Which of these 12 crystals that contain tungsten has a Young's modulus of 322.6 GPa, within 10.0 GPa? We calculate the Young's modulus one candidate at a time with PET-OMat-S in UPET. For each candidate, the formation energy is already known from earlier calculations, as listed here.

```
candidate           formation energy (eV/atom)
NbWSi4 (Amm2)                          -0.2022
Zr2Fe8WMo (P3m1)                       -0.0755
WSiN2 (P3m1)                           -0.6016
TaRu9W2 (P-3m1)                        -0.0792
WMo3 (P-1)                             -0.0063
Nb3W (P2/m)                            -0.0033
PdW2B2 (Immm)                          -0.1752
WN (P6_3/mmc)                          -0.2808
TaWC2 (P4/mmm)                         -0.1677
TiAl2Co2W (C222_1)                     -0.3132
ScWC2 (P6_3/mmc)                       -0.4684
WMoC (P2_12_12)                        -0.1236
```

Earlier results for crystals that contain tungsten show that those with a higher formation energy mostly have a lower Young's modulus. We use this to choose the next candidate. We start with TaWC2: 429.1 GPa. Above the target, so a higher formation energy is next: WMo3 with -0.0063 eV/atom. Result: 313.7 GPa. That matches the target 322.6 GPa within the tolerance, so this is the crystal we wanted.